We look for a crystal among 9 point defects in crystals that contain palladium whose maximum gap near the Fermi level is 2.30 eV, to within 0.04 eV. Each candidate is calculated in turn with r2SCAN, using VASP. For each candidate, the change in volume per atom is already known from previous calculations. The values are:

| candidate | crystal structure | defect | change in volume (%) |
|---|---|---|---|
| ScPdSb | half-Heusler | Sr-doped, cell of 24 atoms | 3.10 |
| K2PdCl4 | P4/mmm | Na-doped, cell of 28 atoms | −2.30 |
| Rb2PdCl6 | Fm-3m | Ba-doped, cell of 36 atoms | −2.20 |
| Na2PdC2 | P-3m1 | As-doped, cell of 30 atoms | 5.17 |
| LiZrAlPd | F-43m | Y-doped, cell of 32 atoms | 1.68 |
| PdS | P4_2/m | In-doped, cell of 32 atoms | 2.27 |
| Sr2PdO3 | Immm | N-doped, cell of 30 atoms | 0.59 |
| ThPdSn | half-Heusler | Zr-doped, cell of 24 atoms | −2.14 |
| ZrPdSn | half-Heusler | P-doped, cell of 24 atoms | −1.75 |

Among point defects in crystals that contain palladium, a larger change in volume per atom has mostly gone together with a smaller maximum gap near the Fermi level in earlier results. The search uses this as a guide.

For Sr-doped ScPdSb, the first crystal calculated, the result is 0.40 eV.

That is below the target, so we choose Na-doped K2PdCl4, whose change in volume per atom of −2.30 % is smaller. It gives 2.32 eV.

This crystal is the one sought, and the search ends with two runs in total.